A target cohesive energy among crystals of three elements

Target: a cohesive energy of 3.64 eV/atom, with a tolerance of 0.07 eV/atom. Candidates: 12 crystals of three elements. Each is calculated in turn with r2SCAN in VASP 6.6.1. All structures used here come from a prior relaxation with HSE06. Here are the candidates with their known mean atomic masses:

```
candidate	structure	mean atomic mass (u)
MgGeN2	R-3m	31
B2AsP	Cm	32
SbNO	I2_12_12_1	51
AgGaS2	P3m1	60
SrMgO2	P4/mmm	36
Ga2SbP	P-4m2	73
MgGeS3	R-3	39
GeSnC2	P-4m2	54
MgCdSe2	P-4m2	74
LiBS2	I-42d	20
AlAuS2	P3m1	72
AsNO	I2_12_12_1	35
```

For crystals of three elements, earlier results show that the cohesive energy is mostly lower where the mean atomic mass is higher. We let this guide the search.

1. We start with LiBS2. Its cohesive energy comes out as 4.33 eV/atom.
2. The last value is too high. A higher mean atomic mass points to MgGeS3, at 39 u, which gives 3.64 eV/atom.

That matches the target within the tolerance. This crystal is the one we were looking for.